The target was a minimum direct gap of 1.2 eV, within 0.1 eV, and the candidates were 15 crystals of space group I-4m2. I calculated them one at a time with PBEsol in the unnamed plane-wave code. For every candidate the mean atomic mass was already available, as listed below.

```
candidate   mean atomic mass (u)
Mg2Cd3Te5                  102.4
TiSi4C5                     22.0
Sc2AlGa2N5                  32.6
ZrHfSi2O8                   37.8
Ga2CuPSe2                   65.3
YSc2InN4                    43.7
Be4CdTe5                    78.6
Ga3In2N5                    50.9
LuScAs2O8                   41.5
AlGa2N3                     34.7
Al2CuAsTe2                  74.6
HfTiSi2S8                   44.9
LiLaNb2O7                   40.3
Al2In3N5                    46.8
Al2In3As5                   77.3
```

For crystals of space group I-4m2, a higher mean atomic mass had mostly gone with a smaller minimum direct gap in earlier results. I chose candidates with that in mind. My first pick was AlGa2N3, with a result of 2.4 eV. Since the value was too high, I went for Ga3In2N5, with a higher mean atomic mass of 50.9 u. It came out at 0.5 eV. The last two points, on a straight line, pointed to a mean atomic mass of about 44.9 u. Among the remaining crystals, HfTiSi2S8 with 44.9 u was closest. It gave 1.1 eV. The result was within the tolerance, so the search among the crystals ended here after three runs.